# Finding the biaxial strain in the (10-10) plane that gives AlAgO2 (R-3m) a chosen maximum zone-centre phonon frequency without LO shift

We want the maximum zone-centre phonon frequency without LO shift of AlAgO2 (R-3m) to come to 719 cm⁻¹, give or take 2 cm⁻¹, by changing the biaxial strain in the (10-10) plane. Each run is a calculation with r2SCAN+D4 in the unnamed plane-wave code. Only the following settings are available for runs: 0, +0.8, +1.6 and +2.4 %.

The first run, at +0.8 %, gives 705 cm⁻¹. We are below the target and do not yet know in which direction the value rises, so a second run is made at 0 %. It yields 720 cm⁻¹. Since this is within the tolerance, the search is finished after two runs. Interpolated between the runs, the value would equal 719 cm⁻¹ at roughly +0.053 %.